A crystal with a wanted longitudinal speed of sound among crystals that contain bromine

We are given 10 crystals that contain bromine and need one with a longitudinal speed of sound of 3.18 km/s, to within 0.05 km/s. Candidates are calculated one by one using PET-OMat-S in UPET 0.3.1.

The candidates, with their known mean atomic mass, are:

| candidate | structure | mean atomic mass (u) |
|---|---|---|
| RbGeBr3 | cubic perovskite | 79.6 |
| Rb2CuPbBr6 | Fm-3m | 92.1 |
| Ca2PBr | R-3m | 47.8 |
| Y2ZnP2Br2 | R3m | 66.4 |
| Na3LiBrCl3 | R3m | 32.8 |
| RbPbBr3 | cubic perovskite | 106.5 |
| Y2MgP2Br2 | R3m | 60.6 |
| K2ReBr6 | Fm-3m | 82.6 |
| Co2BrN | P3m1 | 52.9 |
| RbSnBr3 | cubic perovskite | 88.8 |

Earlier results for crystals that contain bromine show that those with a higher mean atomic mass mostly have a lower longitudinal speed of sound. This guides the choice of the next candidate.

1. We begin with Rb2CuPbBr6 and obtain 2.78 km/s.
2. Too low, then. Next is RbGeBr3, whose mean atomic mass of 79.6 u is lower, and it yields 3.15 km/s.

Here we have found the crystal in question, and no further run is needed.